Runs with PET-OMAD-S in UPET search for the biaxial strain in the (001) plane that brings the mean nearest-neighbour distance of Si2GeSn (Pmm2) to 2.4514 Å, within 0.0010 Å. The available settings are 0, +0.75, +1.5 and +2.25 %, and nothing in between can be run.

The first run, at 0 %, gives 2.4452 Å.

Current value: too low. It is known that stretching a crystal usually moves its atoms apart. Accordingly, +0.75 % comes next and gives 2.4519 Å.

That is within the tolerance of the target, so the search ends.